For Mg2Ni (P6_222), we look for the pressure that brings the change in volume per atom to −14.7 %, within 0.6 %. Each setting is calculated with PBE, using VASP 6.6.1. The calculations are limited to 5, 10, 15 and 20 GPa, and no other settings are possible.

A first calculation at 10 GPa gives −11.2 %.

That is higher than wanted, but from one run the direction is unclear. A run at 20 GPa gives −18.2 %.

The linear estimate from the last two runs is about 15.0 GPa. The nearest setting that can be used is 15 GPa. It gives −15.0 %.

That is close enough to the target −14.7 %, and the search ends after three runs.

The following table sets out each of these runs in the order in which it was made.

```
pressure (GPa)  change in volume (%)
10                             −11.2
20                             −18.2
15                             −15.0
```